The task is to find the pressure at which InNiPd2 (F-43m) has a lattice parameter a of 6.1314 Å, within 0.0030 Å. The calculations use PBEsol in VASP. The available settings are limited to 0, 2, 4 and 6 GPa.

At 0 GPa, the first calculation gives 6.1782 Å.

So far the value is too high. It is known that pressure usually shortens the lattice parameters. This points to 4 GPa as the next setting. The result is 6.1330 Å. This is within the tolerance. The search ends.